**Finding the thickness of a film with (110) faces that gives BP (zinc blende) a chosen mean nearest-neighbour distance**

This example asks at which thickness of a film with (110) faces the mean nearest-neighbour distance of BP (zinc blende) equals 1.942 Å, to within 0.001 Å. We answer it by calculations in GPAW with PBEsol. Calculations are available only at the following settings: 4.8, 9.6, 14.4 and 19.2 Å.

Our starting point is 14.4 Å, which gives 1.936 Å.

This is too low, and a single run does not show which way to go. So a second run is made at 4.8 Å. It gives 1.923 Å.

The direction was wrong, so we go the other way, to 19.2 Å. The result is 1.942 Å.

That is close enough to 1.942 Å, and the search stops after three runs.

The following table gathers every run from this section, in the order in which it was performed.

| thickness (Å) | mean nearest-neighbour distance (Å) |
|---|---|
| 14.4 | 1.936 |
| 4.8 | 1.923 |
| 19.2 | 1.942 |